For K2Se (antifluorite), we look for the biaxial strain in the (001) plane that gives a strain normal to the plane of 0.69 %, to within 0.10 %. Each run is an LDA calculation in VASP. The choice is restricted to -1.6, -0.8, +0.8 and +1.6 %, since these are the only settings at which a run can be made.

The search opens with a run at +0.8 %, which gives −0.64 %.

So far the value is too low. Physics gives a clear hint here: a crystal that is stretched in a plane usually gets thinner across it. Following that hint, we move to −0.8 % and obtain 0.66 %. The search is finished, since this value is close enough to 0.69 %. It took two runs.